The aim is a crystal among 11 crystals that contain molybdenum whose formation energy is -0.80 eV/atom, within 0.03 eV/atom. The formation energy is obtained with r2SCAN in VASP for one candidate after another. For each candidate, the mean nearest-neighbour distance is known from earlier calculations:

```
candidate         mean nearest-neighbour distance (Å)
Ni2MoSi3 (R3m)                                 2.3192
Na2MoO3 (C2/m)                                 2.0836
Zn3MoN4 (Pmc2_1)                               1.8797
MoSi (Cmmm)                                    2.5248
WMoSi4 (P4/nmm)                                2.5864
TaMoCN (R-3m)                                  2.1660
NbMo (Cmmm)                                    2.7683
W3MoSi7Ge (Amm2)                               2.5901
ZrMo5N6 (C2/m)                                 2.1640
MoC (P6_3/mmc)                                 2.1955
Ti3Cu7Mo3 (R3m)                                2.5089
```

For crystals that contain molybdenum, earlier results link the mean nearest-neighbour distance to the formation energy: where the mean nearest-neighbour distance is larger, the formation energy is mostly higher. The choice of candidates follows this.

The search starts with TaMoCN, which gives -0.51 eV/atom.

With the value too high, the next candidate is Na2MoO3, with a smaller mean nearest-neighbour distance (2.0836 Å). It yields -2.00 eV/atom.

Linear estimation places the target at a mean nearest-neighbour distance near 2.1500 Å. Among the candidates left, ZrMo5N6 lies nearest, at 2.1640 Å, and its result is -0.70 eV/atom.

Over three runs, no crystal with the wanted mean nearest-neighbour distance was found. The rule guiding the search, together with the results, puts this value between 2.0836 Å and 2.1640 Å. None of the untried candidates lies in that interval. ZrMo5N6 came closest, at -0.70 eV/atom.